### Search among crystals that contain arsenic for a given transverse speed of sound

Target: a transverse speed of sound of 3.36 km/s within 0.07 km/s, among 12 crystals that contain arsenic. Each candidate is calculated in turn with SevenNet-0 in SevenNet 0.13.0. Below are the volumes per atom of all candidates, as calculated earlier.

| candidate | structure | volume per atom (Å³) |
|---|---|---|
| AlBAsN | P3m1 | 12.6 |
| In6Sb2AsP3 | Cm | 30.2 |
| In2BAs2P | I-4m2 | 22.1 |
| Ca2Eu2As2O | I4/mmm | 24.0 |
| KAsO2 | R-3m | 14.4 |
| Al2SbAs | P-4m2 | 26.5 |
| GaIn4AsP4 | R3m | 25.9 |
| Sr2Pd4BiAsP2 | Amm2 | 21.1 |
| Ta2V2Si4As3P | I4mm | 15.2 |
| Ag3AsO3 | R3c | 14.5 |
| Ta2V2Si4AsP3 | I4mm | 14.6 |
| In2BiAs | P-4m2 | 34.7 |

Earlier results for crystals that contain arsenic show that a larger volume per atom mostly goes with a lower transverse speed of sound. This guides the choice of candidates.

1. Candidate 1 is In6Sb2AsP3, with a transverse speed of sound of 1.69 km/s.
2. Below the target, so a smaller volume per atom is tried next. AlBAsN, at 12.6 Å³, gives 3.41 km/s.

Close enough to 3.36 km/s, so this is the crystal sought.